The search covers 10 crystals of space group P3m1. Sought: a minimum direct gap of 1.70 eV within 0.04 eV, calculated with PBEsol in GPAW, one candidate per run. Mean nearest-neighbour distance of each candidate, from earlier calculations:

```
candidate    mean nearest-neighbour distance (Å)
MgZn3SeS3                                  2.345
Mg3Zn3Se5S                                 2.457
BaTiCO                                     2.072
MgZnPbS3                                   2.625
Zn2CdTe3                                   2.654
Zn2Cd2Te3Se                                2.626
Si4PbC5                                    1.907
Al4As3P                                    2.425
Ag2ICl                                     2.619
Si3GeO8                                    1.626
```

Among crystals of space group P3m1, those with a larger mean nearest-neighbour distance have mostly had a smaller minimum direct gap in earlier results. The choice follows this trend. Starting with Ag2ICl, the minimum direct gap comes out as 0.80 eV. A smaller mean nearest-neighbour distance should raise the result. Candidate Al4As3P (2.425 Å) gives 1.72 eV. This crystal meets the target within tolerance, found after two runs. End of search.